# Band gap as a selection criterion for crystals that contain indium

Among 12 crystals that contain indium, which one has a band gap of 1.1 eV, to within 0.1 eV? Candidates are calculated one after the other with LDA in CP2K. The geometries were taken from an earlier relaxation carried out with PBEsol.

The table below gives the known mean atomic mass of every candidate.

| candidate | mean atomic mass (u) |
|---|---|
| Al3Ga2In2P7 (I-4m2) | 47.63 |
| GaInO3 (R-3) | 46.51 |
| AlIn2As3 (Imm2) | 80.23 |
| Y2ScInF12 (I-42m) | 35.35 |
| AlIn2P2N (P3m1) | 55.43 |
| Sc3In2N5 (Immm) | 43.45 |
| YSc2In3N6 (P3m1) | 50.61 |
| GaInCu2O4 (P-3m1) | 46.95 |
| GaInAsN (P3m1) | 68.37 |
| Ga2InBi2P (I-4m2) | 117.20 |
| AlIn2B3N6 (P31m) | 31.09 |
| In3BN4 (P-43m) | 51.41 |

Previous calculations on crystals that contain indium show a tendency for the band gap to be smaller when the mean atomic mass is higher. This tendency informs the choice of the next candidate. AlIn2P2N is taken as the first candidate. The calculated band gap is 0.0 eV. The value lies below the target. The search therefore moves to Y2ScInF12, whose mean atomic mass of 35.35 u is lower, and obtains 5.2 eV. The straight line through the two latest results reaches the target at a mean atomic mass near 51.18 u. In3BN4, whose mean atomic mass of 51.41 u is the closest among those left, gives 0.0 eV. On a linear estimate from the last two results, the target corresponds to a mean atomic mass of about 48.01 u. The candidate nearest to this is Al3Ga2In2P7, at 47.63 u, and the calculation gives 1.5 eV. Since the result exceeds the target, the next candidate should have a higher mean atomic mass. YSc2In3N6, at 50.61 u, is selected and yields 1.1 eV. With this result the search is complete after five runs. The crystal matches 1.1 eV within the tolerance.